Selecting one of the crystals that contain arsenic by minimum direct gap

The aim was to find, among 11 crystals that contain arsenic, one whose minimum direct gap is 5.764 eV to within 0.200 eV. I used HSE06@PBE in GPAW 26.7.0 and calculated one candidate at a time. All calculations start from structures that I relaxed earlier with PBE.

The mean atomic mass of each candidate is already known and is listed below.

| candidate | mean atomic mass (u) |
|---|---|
| CaAs2H4O8 (P-1) | 21.5 |
| K2TaAsO6 (Fm-3m) | 43.0 |
| MgHfAs2 (I-42d) | 88.2 |
| AlGa4Sb3AsP (Cm) | 77.7 |
| Al6As5P (P3m1) | 47.3 |
| Ba3AlAs3 (Cmce) | 94.8 |
| K2PdAs2 (Cmcm) | 66.9 |
| BaMg2As2 (P-3m1) | 67.2 |
| Al2InSbAs2 (Cm) | 73.4 |
| AsPO5 (Cc) | 26.6 |
| AlGa7As8 (Cm) | 69.7 |

I relied on a trend seen in earlier results for crystals that contain arsenic: where the mean atomic mass is higher, the minimum direct gap mostly falls. My first calculation was for Ba3AlAs3. The result is 1.307 eV. Since the result is too low, the next candidate has a lower mean atomic mass. I chose AsPO5 (26.6 u), which gives 4.768 eV. Too low, so I looked for a lower mean atomic mass and took CaAs2H4O8 (21.5 u). The result is 5.752 eV. This is the crystal sought, with a value that matches 5.764 eV within the tolerance.